## Crystals of space group P4mm: which one has the wanted mean nearest-neighbour distance

We look for a mean nearest-neighbour distance of 2.13 Å, within 0.02 Å, among 14 crystals of space group P4mm. One crystal is calculated at a time. The method is PBEsol, and the program is the unnamed code.

For every candidate, the mean atomic mass is already available. The list follows.

```
candidate,mean atomic mass (u)
TiMoCN,42
SrSnO2,60
WMoSi3Ge,73
TaAl3Ru2,77
TiAlNiIr,81
Zn2Ni2AsP,59
Pb2SeS,131
Ba2HfTiO6,60
IrRuSiGe,99
YSc2In3N6,51
CsTi2PC,54
Nb2CrWN2,75
KNbO3,36
NbAlRhRu,81
```

For crystals of space group P4mm, earlier data link mean atomic mass and mean nearest-neighbour distance. A higher mean atomic mass mostly comes with a larger mean nearest-neighbour distance. The search follows this link.

1. First, Zn2Ni2AsP is calculated. It gives 2.35 Å.
2. The result is above the target. The next candidate should have a lower mean atomic mass. That is KNbO3, at 36 u, which gives 2.09 Å.
3. From a straight line through the last two results, the mean atomic mass should be about 40 u. TiMoCN, with 42 u, is the nearest one left. It gives 2.11 Å.

This crystal is the one that was searched for.